Screening crystals of two elements by density of states near the Fermi level

To find a crystal with a density of states near the Fermi level of 0.31 states/eV per atom (within 0.01 states/eV per atom) among 10 crystals of two elements, I ran RPBE+D3 calculations in VASP 6.6.1, one candidate after another. For the geometries, I used structures that had been relaxed with PBEsol beforehand. Here are the candidates with their mean atomic mass, which we already know:

<table>
<tr><th>candidate</th><th>structure</th><th>mean atomic mass (u)</th></tr>
<tr><td>In3Au</td><td>I4/mmm</td><td>135</td></tr>
<tr><td>In3Au</td><td>P6_3/mmc</td><td>135</td></tr>
<tr><td>BaSi2</td><td>P-3m1</td><td>64</td></tr>
<tr><td>Ge3Sn</td><td>R3m</td><td>84</td></tr>
<tr><td>MgAu</td><td>CsCl type</td><td>111</td></tr>
<tr><td>AlCu</td><td>P4/mmm</td><td>45</td></tr>
<tr><td>BaPb</td><td>Cmcm</td><td>172</td></tr>
<tr><td>SnAs</td><td>rock salt</td><td>97</td></tr>
<tr><td>In3Au</td><td>C2/m</td><td>135</td></tr>
<tr><td>LaB6</td><td>Pm-3m</td><td>29</td></tr>
</table>

Among crystals of two elements, a higher mean atomic mass usually goes with a higher density of states near the Fermi level, at least in earlier results. That steered which candidates I picked.

The search began with BaPb, giving 0.42 states/eV per atom.

That is too high, so the next candidate had a lower mean atomic mass: In3Au (I4/mmm), at 135 u. It gave 0.41 states/eV per atom.

With the result too high, I turned to SnAs, which has a lower mean atomic mass (97 u), and obtained 0.31 states/eV per atom.

So this is the crystal in question, and the search ended after three runs.